**Finding the strain along [100] under uniaxial stress that gives In2SeS (Pm) a set band gap**

VASP 6.6.1 calculations with revTPSS guide the search. The target is a band gap of 0.76 eV for In2SeS (Pm), within 0.01 eV. We vary the strain along [100] under uniaxial stress. We take the structures as relaxed with PBE+D3(BJ). Only a fixed set of settings is available: -3, -2, -1 and 0 %.

We start at 0 %. The result is 0.66 eV. With the first run placed at the extreme end of the range and its result too low, the search could only move in one direction. -2 % was therefore tried next, giving 0.78 eV.

The target lies between the results at -2 % and 0 %. So we try -1 %, between the two. It gives 0.72 eV. The search ends without a match. Results for -2 % and -1 % bracket the target of 0.76 eV, but both miss the tolerance. We report -2 % as the closest, at 0.78 eV. Linear interpolation puts the target near -1.7 %.